At which biaxial strain in the (010) plane does the mean nearest-neighbour distance of BaSrTi2O6 (Imm2) come to 2.035 Å, within 0.001 Å? This was determined from MACE-MPA-0 calculations performed in MACE. Runs are available at 0, +1.2, +2.4 and +3.6 % and at no other settings.

An initial calculation at 0 % returned 2.061 Å. An extreme setting was used for the first run, and its value exceeded the target. The remaining candidates therefore all lay to one side of it. Moving to +2.4 % gave 2.043 Å. A straight line through the last two points reaches the target at about +3.5 %. The nearest available setting is +3.6 %, which gave 2.034 Å. With this value inside the tolerance, the search was concluded.